# Thickness of a film with (110) faces required for a given ionisation energy of LiCl (rock salt)

The objective is an ionisation energy of 7.106 eV for LiCl (rock salt), to within 0.020 eV, by adjusting the thickness of a film with (110) faces. Each run is an r2SCAN calculation in GPAW 26.7.0. Calculations are available only at the following settings: 3.6, 7.2, 10.7 and 14.3 Å.

The first run, at 3.6 Å, gives 7.333 eV.
With the first run at the limit of the range giving too high a value, the remaining settings all lie on one side of it. Of these, 10.7 Å is taken next. The result is 7.042 eV.
Since the target is bracketed by the runs at 3.6 Å and 10.7 Å, an intermediate setting of 7.2 Å is chosen. The result is 7.120 eV.
With 7.120 eV at 7.2 Å, the result lies within the tolerance, and the search is concluded after three runs.